This report covers a search among 12 crystals of space group I4/mmm for a density of 6.060 g/cm³ within 0.400 g/cm³. Each candidate is calculated separately with PBEsol in GPAW. The table below gives the mean atomic mass of every candidate, known in advance.

\begin{tabular}{lr}
\hline
candidate & mean atomic mass (u) \\
\hline
Cd3Te2Se & 111.90 \\
CaRh2Si2 & 60.41 \\
Cr2In & 72.94 \\
Ba2Sb & 132.14 \\
Zr4As4C & 75.18 \\
Au & 196.97 \\
KAgO & 54.32 \\
Hf4CN2 & 107.71 \\
SrAl4 & 39.11 \\
Hf2TiN2O & 74.81 \\
CrN & 33.00 \\
YCo2Ge2 & 70.41 \\
\hline
\end{tabular}

For crystals of space group I4/mmm, earlier results link a higher mean atomic mass to a mostly higher density. The next candidate is chosen on that basis.

1. The first candidate is KAgO. Its density comes out as 4.185 g/cm³.
2. The result is too low. Cr2In, with a higher mean atomic mass (72.94 u), follows and gives 8.601 g/cm³.
3. By a linear estimate the target corresponds to a mean atomic mass of about 62.23 u. The nearest remaining candidate, CaRh2Si2 (60.41 u), gives 6.097 g/cm³.

This crystal meets the target, and no further candidates need to be checked.